This search looks for the shear strain between [100] and [001] that gives ZnGeP2 (I-42d) a mean nearest-neighbour distance of 2.337 Å ± 0.001 Å. The runs are made with PET-MAD-S 1.6 in UPET. The available settings are limited to 0, +1.12, +2.25 and +3.38 %.

The first run, at 0 %, gives 2.344 Å. The first run used an end setting. Its result is too high. So the remaining candidates all lie on one side. The run at +1.12 % comes next. It yields 2.341 Å. A linear estimate from the last two runs puts the target at about +2.6 %. The closest setting on offer is +2.25 %. It gives 2.338 Å. The result is close enough to the target. No further runs are needed.